# On the share of Mg replaced by Zn required for a prescribed band gap of MgO (rock salt)

The question addressed here is at which share of Mg replaced by Zn the band gap of MgO (rock salt) reaches 3.6 eV, within 0.5 eV. It is answered by PBEsol calculations in Quantum ESPRESSO 7.5. The set of settings at which runs are possible is limited to 0, 25, 50, 75 and 100 %.

The search begins at 0 %, where the value is 4.6 eV. The search began at an extreme of the available settings. The value obtained there was too high, which leaves only settings on one side. Of these, 50 % is taken next and gives 1.6 eV. A straight line through the last two runs reaches the target at about 17 %. The nearest available setting, 25 %, gives 2.2 eV. The available settings do not include one that reaches 3.6 eV within the tolerance. The results for the neighbouring settings 0 % and 25 % lie on either side of it, with 0 % the closer at 4.6 eV. Linear interpolation between these results gives about 10 %.